One at a time, 13 crystals of space group Cm are calculated with rev-vdW-DF2 in CP2K until one gives a volume per atom of 12.19 Å³ within 0.80 Å³.

The mean atomic mass of each candidate is already known and listed below.

| candidate | mean atomic mass (u) |
|---|---|
| InSbTe2Se | 114.2 |
| In2B2AsN3 | 46.0 |
| Ti2W2SeS7 | 63.9 |
| NbAsP | 66.3 |
| YSc3Al2N6 | 30.1 |
| Mo3SnTe6Se2 | 110.8 |
| ScGe2SbTe5 | 105.6 |
| ScAl4InN6 | 29.3 |
| In2B2PN3 | 40.5 |
| NbW2Si5Sn | 80.0 |
| In2B2SbN3 | 51.9 |
| Si6Ge3Sn2C | 53.0 |
| Sn5Se7S3 | 82.8 |

Within crystals of space group Cm, previous results link a higher mean atomic mass mostly to a larger volume per atom. The next candidate is chosen with this in mind.

The calculation for YSc3Al2N6 comes first and returns 11.36 Å³. A higher mean atomic mass is needed, and In2B2PN3 (40.5 u) is calculated next, returning 12.46 Å³. The target is met by In2B2PN3, with 12.46 Å³, after two runs.